## Dependence of the density of Ba3Nb2SnO9 (P-3m1) on biaxial strain in the (10-10) plane

The aim is to find the biaxial strain in the (10-10) plane at which the density of Ba3Nb2SnO9 (P-3m1) reaches 6.87 g/cm³, within 0.02 g/cm³. This is determined by calculations with PBEsol in VASP. The admissible settings for a run are limited to -2, -1, 0, +1 and +2 %.

The search begins at -2 %, where the result is 7.11 g/cm³. At this stage the result was too high. It is known that stretching a crystal usually lowers its density. Accordingly, the search moved to -1 %, where the calculated value was 7.02 g/cm³. Drawing a straight line through the two latest results gives about +0.7 % for the target. The run is made at +1 %, the nearest available setting, and yields 6.86 g/cm³. As this is within the tolerance of the target value, no further runs were made. The search required three runs.